We look for the pressure at which HfSn3O8 (I-42m) has a mean nearest-neighbour distance of 2.0229 Å. A deviation of up to 0.0008 Å is accepted. The calculations use PBEsol in VASP 6.6.1. The only settings that can be computed are 0, 2.5, 5, 7.5 and 10 GPa.

The first setting tried is 0 GPa. The calculation gives 2.0243 Å. The last value was too high. It is known that pressure usually brings the atoms closer together. We therefore try 5 GPa. With this setting the result is 2.0166 Å. The target falls between the runs at 0 GPa and 5 GPa. A run at 2.5 GPa, which lies in between, gives 2.0203 Å. Between 0 GPa and 2.5 GPa the result passes the target of 2.0229 Å. Neither of these neighbouring settings lands within the tolerance. There is no further setting between them. The closest is 0 GPa, giving 2.0243 Å. Linear interpolation places the target at about 0.9 GPa.

Here is the complete list of runs described above. They appear in the order in which they were carried out.

\begin{tabular}{lr}
\hline
pressure (GPa) & mean nearest-neighbour distance (Å) \\
\hline
0 & 2.0243 \\
5 & 2.0166 \\
2.5 & 2.0203 \\
\hline
\end{tabular}